For Si2SnO6 (C222), the pressure is varied until the lattice parameter a comes within 0.003 Å of 5.164 Å, with each setting calculated in SevenNet 0.13.0 at the SevenNet-l3i5 level. Calculations can be performed only at 0, 2.5, 5 and 7.5 GPa.

At 0 GPa, a value of 5.229 Å is obtained in the first run. So far the result is too high. It is known that pressure usually shortens the lattice parameters. The search is therefore moved to 5 GPa, and 5.181 Å is obtained. The last two runs are joined by a straight line, which meets the target at roughly 6.8 GPa. A run at 7.5 GPa, the nearest available setting, yields 5.162 Å. This is within the tolerance around the target of 5.164 Å, and the search is ended after three runs.